We want a crystal with a work function of 4.198 eV, give or take 0.030 eV, from a set of 12 films with (10-11) faces that contain aluminium. Each candidate gets its own PBEsol calculation in the unnamed plane-wave code. Here is the mean nearest-neighbour distance of each candidate, from earlier calculations.

| candidate | crystal structure | film | mean nearest-neighbour distance (Å) |
|---|---|---|---|
| Ta6Al7(10-11) | R-3m | 4.4 Å | 2.581 |
| Ti2Al3B10(10-11) | – | 10 Å, Ti at the surface | 1.899 |
| AlGaFe3(10-11) | R-3m | 16.7 Å | 2.422 |
| AlB2(10-11) | – | 10 Å, Al at the surface | 1.896 |
| Mg3Al2B10(10-11) | – | 11 Å, Al at the surface | 1.936 |
| Th2AlCu3(10-11) | – | 10 Å, Al at the surface | 2.642 |
| Ta18Al19Si2(10-11) | – | 13 Å, Si at the surface | 2.618 |
| AlGa8Ni6(10-11) | R-3 | 11.1 Å | 2.373 |
| Mn2Al3B10(10-11) | – | 10 Å, Mn at the surface | 1.891 |
| Ta18Al19Ga2(10-11) | – | 13 Å, Ga at the surface | 2.628 |
| Ta18Al19Ge2(10-11) | – | 13 Å, Ge at the surface | 2.626 |
| AlAu4(10-11) | R-3m | 5.1 Å | 2.606 |

Among films with (10-11) faces that contain aluminium, a larger mean nearest-neighbour distance has mostly gone with a smaller work function in earlier results. That guides the choice here.

For Th2AlCu3(10-11), the first candidate, the calculation gives 3.483 eV.

The last result sits below the target. Next comes Ti2Al3B10(10-11), with its smaller mean nearest-neighbour distance of 1.899 Å, and it gives 4.314 eV.

By a linear estimate, the target needs a mean nearest-neighbour distance of about 2.003 Å. Among the remaining crystals, Mg3Al2B10(10-11) is closest at 1.936 Å. Its result is 4.431 eV.

The result for Mg3Al2B10(10-11) moved away from the target, against the rule of thumb. So the mean nearest-neighbour distance is not all that counts. Since the result is too high, we turn to AlGa8Ni6(10-11), which has a larger mean nearest-neighbour distance (2.373 Å). It gives 4.618 eV.

The rule of thumb fails for AlGa8Ni6(10-11), whose result moved away from the target. The mean nearest-neighbour distance is clearly not the whole story. Since the result is too high, we turn to Ta18Al19Ga2(10-11), which has a larger mean nearest-neighbour distance (2.628 Å). It gives 4.040 eV.

The linear estimate is a mean nearest-neighbour distance of about 2.558 Å. Ta6Al7(10-11), whose mean nearest-neighbour distance is 2.581 Å, comes nearest and gives 4.194 eV.

Found it after six runs. The search ends.